Which of 16 crystals that contain titanium has an electron–phonon coupling constant of 0.867, to within 0.020? We calculate the electron–phonon coupling constant for one candidate at a time, using PBEsol in the unnamed code. Here is the Drude plasma energy of each candidate, as found in earlier calculations.

| candidate | structure | Drude plasma energy (eV) |
|---|---|---|
| Ti2Cu | I4/mmm | 3.6 |
| TiRu2Ge | P4/mmm | 3.5 |
| TiTaAl4 | Amm2 | 4.4 |
| TiTaAlRh | P4mm | 3.6 |
| TiMo3 | P2/m | 6.6 |
| TiVB2 | P4/mmm | 6.0 |
| TiTaSi4 | Amm2 | 4.1 |
| TiTaAl2 | Pmmm | 5.1 |
| ZrHfTiN3 | P3m1 | 7.0 |
| TiW | Fd-3m | 7.2 |
| Ti3C2N | I4/mmm | 5.2 |
| HfTiSi3Ge | C2 | 5.3 |
| HfTiSi2 | P4/mmm | 2.3 |
| HfTiSi | P4/nmm | 3.9 |
| TiNbC2 | P4/mmm | 5.9 |
| HfTiN2 | R3m | 4.5 |

Among crystals that contain titanium, a higher Drude plasma energy has mostly gone with a larger electron–phonon coupling constant in earlier results, and this helps us decide what to try next. We start with TiTaAlRh, whose electron–phonon coupling constant comes out as 0.422. Too low. Following the rule of thumb, we move to a higher Drude plasma energy and try TiW (7.2 eV), which gives 0.866. That falls within the tolerance, so the search among the crystals is complete.